# Finding the thickness of a film with (110) faces that gives BP (zinc blende) a chosen ionisation energy

Calculations with SCAN in VASP seek the thickness of a film with (110) faces at which the ionisation energy of BP (zinc blende) equals 5.851 eV, within 0.010 eV. All structures were first relaxed with PBE. The values were then calculated on these structures. Runs can be made at 6.4, 8, 9.6 and 11.3 Å only.

At 6.4 Å, the first result is 6.030 eV.

A result that is too high at an extreme setting leaves settings on one side only. The search therefore continued with 8 Å. This run gave 5.948 eV.

The target is still further on. The next run is made at 9.6 Å. It gives 5.849 eV.

This is within the tolerance, and the search ended.